# Searching crystals that contain bromine for a given Debye temperature

Question: which of 8 crystals that contain bromine has a Debye temperature of 146.21 K, within 3.00 K? The Debye temperature is calculated with GFN1-xTB in tblite, one candidate at a time. Already known for every candidate is its mean atomic mass:

<table>
<tr><th>candidate</th><th>structure</th><th>mean atomic mass (u)</th></tr>
<tr><td>Cu3AgBr4</td><td>Pm-3m</td><td>77.3</td></tr>
<tr><td>Ag4BrCl3</td><td>Pm-3m</td><td>77.2</td></tr>
<tr><td>CuAg3Br4</td><td>P-43m</td><td>88.3</td></tr>
<tr><td>Cu6BrCl5</td><td>P31m</td><td>53.2</td></tr>
<tr><td>Ag2BrCl</td><td>P4/mmm</td><td>82.8</td></tr>
<tr><td>AgBr</td><td>rock salt</td><td>93.9</td></tr>
<tr><td>CuBr</td><td>wurtzite</td><td>71.7</td></tr>
<tr><td>Ag4Br3Cl</td><td>P-43m</td><td>88.3</td></tr>
</table>

The choice uses a trend from earlier results for crystals that contain bromine: where the mean atomic mass is higher, the Debye temperature is mostly lower. The search starts with Ag4Br3Cl, which gives 113.37 K. Since the value is too low, the next candidate has a lower mean atomic mass: Ag4BrCl3, with 77.2 u. Result: 146.73 K. This is the crystal sought, and the search stops here after two runs.